This section records a search among 14 crystals of space group P-43m for one with an elastic constant C12 of 129.5 GPa, with a tolerance of 4.0 GPa. Candidates are calculated one after another with LDA using CP2K 2026.2. The table below gives the mean nearest-neighbour distance of each candidate, taken from earlier calculations.

| candidate | mean nearest-neighbour distance (Å) |
|---|---|
| In3BN4 | 1.8198 |
| Si7Ge | 2.3399 |
| Si5Sn3 | 2.4437 |
| Si7C | 2.1052 |
| Ge5C3 | 2.0519 |
| Al3GaSb4 | 2.6349 |
| SiGe7 | 2.3968 |
| Si3SnC4 | 1.9201 |
| In4Sb3P | 2.6626 |
| In4SbP3 | 2.5789 |
| Sn5C3 | 2.2847 |
| Al4SbAs3 | 2.4766 |
| Si5C3 | 1.9686 |
| In4SbAs3 | 2.6514 |

In earlier results for crystals of space group P-43m, a lower elastic constant C12 was mostly found where the mean nearest-neighbour distance was larger. This relation, limited to crystals of space group P-43m, is used to select candidates. First, In4SbAs3 is calculated, giving an elastic constant C12 of 44.2 GPa. Since the result falls short of the target, Si3SnC4 is chosen next for its smaller mean nearest-neighbour distance of 1.9201 Å. Its value is 129.3 GPa. The crystal sought has therefore been found, after two runs.